The aim was to find which of 10 crystals that contain zirconium has a mean nearest-neighbour distance of 2.635 Å, within 0.020 Å. Candidates were calculated one after another using PET-OMat-S in UPET. Each candidate is listed below with its known mean atomic mass.

```
candidate,mean atomic mass (u)
ZrWN2 (Pmma),76
ZrVHg (I4mm),114
ZrCu (WC type),77
ZrTiN2 (P-3m1),42
ZrHf4C5 (I4/mmm),87
ZrTi2TaSi4 (Cmmm),60
ZrMn4Al8 (I4/mmm),41
Zr3Ti3SiGe2 (P-62m),66
NaNdZr2O6 (Fm-3m),45
ZrNbC2 (R-3m),52
```

The search is guided by a trend seen in earlier results for crystals that contain zirconium. In these, a higher mean atomic mass is mostly accompanied by a larger mean nearest-neighbour distance.

The first candidate was ZrTiN2, with a mean nearest-neighbour distance of 2.208 Å. To raise the result, the next candidate needed a higher mean atomic mass. ZrCu, with 77 u, gave 2.843 Å. The last two results define a straight line that reaches the target at a mean atomic mass of about 66 u. The nearest remaining candidate, Zr3Ti3SiGe2 with 66 u, gave 2.690 Å. A straight line through the last two results puts the target at a mean atomic mass of about 62 u. Of the remaining candidates, ZrTi2TaSi4 comes nearest, at 60 u, and it gave 2.630 Å. It is therefore the crystal that was looked for. The search required four runs.